For MoB2 (P6/mmm), the share of Mo replaced by Ti is sought that gives a volume per atom of 8.465 Å³, with a tolerance of 0.030 Å³. All runs use PBEsol in VASP. The available settings are limited to 0, 33.3, 66.7 and 100 %, and each run uses one of these.

Run 1, at 33.3 %, gives 8.546 Å³.
This is too high. As the direction is not yet known, a second run is made at 0 %, giving 8.637 Å³.
Estimate (straight line through the last two runs): about 63 %. Next run at 66.7 %, nearest available. Result: 8.412 Å³.
At this point the search stops without success. The results for the adjacent settings 33.3 % and 66.7 % lie on either side of the target of 8.465 Å³, but neither is within the tolerance. Setting 66.7 % is the closer, with 8.412 Å³. Drawing a straight line between the two results gives about 53 % for the target.